The task is to identify which of 12 crystals that contain yttrium has a band gap within 0.100 eV of 4.525 eV, calculating the band gap with PBE in Quantum ESPRESSO for one candidate at a time.

Earlier calculations already provide the formation energy for each candidate. These values are:

```json
[
  {"candidate": "BaCaYAsO6 (F-43m)", "formation energy (eV/atom)": -2.485},
  {"candidate": "Y2ScAlN4 (R3m)", "formation energy (eV/atom)": -1.486},
  {"candidate": "Y2GaN3 (P3m1)", "formation energy (eV/atom)": -1.049},
  {"candidate": "LiY3Cd2Pd2 (R-3m)", "formation energy (eV/atom)": -0.298},
  {"candidate": "KYTeS (R3m)", "formation energy (eV/atom)": -1.638},
  {"candidate": "YSc2Al3O9 (Cmmm)", "formation energy (eV/atom)": -2.940},
  {"candidate": "YMg2NbO6 (Cc)", "formation energy (eV/atom)": -2.855},
  {"candidate": "LuY3O6 (R3)", "formation energy (eV/atom)": -3.548},
  {"candidate": "YCoPb5 (P4/mmm)", "formation energy (eV/atom)": 0.009},
  {"candidate": "LaYSc2O6 (P-3m1)", "formation energy (eV/atom)": -3.489},
  {"candidate": "Y2ZnSe4 (spinel)", "formation energy (eV/atom)": -1.521},
  {"candidate": "YTe (WC type)", "formation energy (eV/atom)": -1.307}
]
```

Earlier results for crystals that contain yttrium show that those with a higher formation energy mostly have a smaller band gap. This guides the choice of candidates.

1. For LaYSc2O6, the first candidate, the band gap comes out at 3.263 eV.
2. Since the value is below the target, the next candidate has a lower formation energy: LuY3O6 at -3.548 eV/atom, giving 4.560 eV.

This value matches the target of 4.525 eV within the tolerance, so the search ends with this crystal.